Out of 12 crystals of space group Pmmm, the search looks for one with a density of 8.404 g/cm³ ± 0.400 g/cm³. Each candidate is calculated in turn with optB88-vdW in SIESTA.

For every candidate, the mean atomic mass is available in advance, as shown here.

| candidate | mean atomic mass (u) |
|---|---|
| Ta3Nb5 | 125.92 |
| Ta3Nb3W2 | 148.66 |
| Ta3Nb4W | 137.29 |
| Zr3HfO8 | 48.35 |
| BaSrZrHfO6 | 59.07 |
| RbPbI2Br | 125.27 |
| FeCoNiPt | 92.14 |
| NiPtRu2 | 113.98 |
| Ti2AlCu | 46.57 |
| ZnAgPt2 | 140.85 |
| Ti5Nb | 55.37 |
| Ta3NbW4 | 171.39 |

For crystals of space group Pmmm, earlier results indicate that mean atomic mass and density mostly rise together. Candidates with a higher mean atomic mass are therefore expected to have a higher density.

1. The first candidate is Ti2AlCu, with a density of 5.096 g/cm³.
2. Since the result is below target, FeCoNiPt is chosen for its higher mean atomic mass of 92.14 u. It gives 12.300 g/cm³.
3. On a straight line through the last two points, the target corresponds to a mean atomic mass of approximately 67.50 u. The nearest remaining crystal, BaSrZrHfO6 (59.07 u), gives 6.712 g/cm³.

The search closes here without a result. According to the results collected and the rule used to guide the search, a crystal meeting the aim would have a mean atomic mass from 59.07 u to 92.14 u, and no untried candidate lies in this range. The closest approach, 6.712 g/cm³, belongs to BaSrZrHfO6.